Identification of a crystal of prescribed maximum atomic spin moment among crystals that contain oxygen

Among 12 crystals that contain oxygen, the one with a maximum atomic spin moment of 1.219 μB, within 0.100 μB, was sought. The maximum atomic spin moment was calculated for one candidate at a time with r2SCAN+rVV10 in VASP. For each candidate, the density of states near the Fermi level is known from previous calculations and is shown in the table below.

| candidate | structure | DOS within 0.2 eV of the Fermi level (states/eV per atom) |
|---|---|---|
| VO2 | fluorite | 0.60 |
| BiFeO3 | cubic perovskite | 0.40 |
| Ga2Fe2O5 | P-3m1 | 0.26 |
| NbVO4 | I-4m2 | 0.29 |
| SrFeO2 | P4/mmm | 0.29 |
| BaRuO3 | cubic perovskite | 0.25 |
| RuBiO3 | cubic perovskite | 0.58 |
| NbFePb2O6 | P4/mmm | 0.12 |
| CoH2O2 | P-3m1 | 1.02 |
| CuO2 | Fmmm | 0.56 |
| Sr2NbFeO6 | P4/mmm | 0.14 |
| Ba2NbFeO6 | P4/mmm | 0.14 |

The selection was guided by earlier results for crystals that contain oxygen, in which a higher density of states near the Fermi level is mostly accompanied by a smaller maximum atomic spin moment. A value of 3.383 μB was obtained for the first candidate, SrFeO2. As the value exceeded the target, VO2, whose density of states near the Fermi level is higher at 0.60 states/eV per atom, was calculated next and gave 1.170 μB. The search was accordingly concluded, this crystal being the one that was looked for.